# Adjusting the share of As replaced by Sb to reach a target density in GaInAsP (Cm)

For GaInAsP (Cm), we want to find the share of As replaced by Sb at which the density comes to 5.234 g/cm³, within 0.010 g/cm³. We answer this with calculations using PET-OMAD-S in UPET. Only the following settings are open to us for calculations: 0, 33.3, 66.7 and 100 %. Any answer must come from one of these.

The first run, at 0 %, gives 5.013 g/cm³.

With 66.7 %, the next run gives 5.178 g/cm³. We chose this setting because the first run, made at one end of the range, gave a value that was too low, which leaves only the settings on one side.

A straight line through the last two runs reaches the target at about 89 %. The nearest setting available is 100 %, and it gives 5.230 g/cm³.

That result lies within the tolerance, and we can stop here. The search took three runs.